Determination of the pressure at which LiZnAs (half-Heusler) attains a given volume per atom

At what pressure does the volume per atom of LiZnAs (half-Heusler) come to 16.030 Å³? A result within 0.100 Å³ is accepted, and each run is made with r2SCAN+rVV10 in VASP 6.6.1. Only a limited set of settings is available for the calculations, namely 0, 4, 8, 12 and 16 GPa.

A first run is made at 0 GPa, and a value of 16.985 Å³ is obtained. It is known that pressure lowers the volume per atom. With the current value too high, the setting is therefore moved to 4 GPa, and 16.050 Å³ is obtained. The required value, 16.030 Å³, is reproduced within the tolerance, and the search is concluded.